At which biaxial strain in the (001) plane does the in-plane stress of Pt2SiGe (Pmc2_1) reach 2.09 GPa, within 0.50 GPa? Calculations with PBEsol in GPAW answer this. Runs are possible only at -2, -1, +1 and +2 %.

The first run, at -1 %, gives -2.60 GPa. The current value is too low. The next setting follows from physics, because more stretching needs more tensile stress. We choose +1 %. It yields 2.23 GPa. The result lies within the tolerance. No further runs are needed. An interpolation between the runs puts exactly 2.09 GPa at roughly +0.94 %.